The task: find the biaxial strain in the (001) plane at which the density of SiGe5N8 (Cc) comes to 4.934 g/cm³, within 0.008 g/cm³. The runs use PBEsol in the unnamed plane-wave code. Each run must use one of the listed settings. These are -2.4, -1.6, -0.8 and 0 %.

The search begins at -2.4 %, with a result of 5.098 g/cm³.

Our value is too high. Because stretching a crystal usually lowers its density, the search moves toward -0.8 %. That run gives 4.990 g/cm³.

Next comes a linear estimate. The last two runs point to about +0.03 %. At 0 %, the closest setting, the result is 4.936 g/cm³.

This is within the tolerance. The search ends.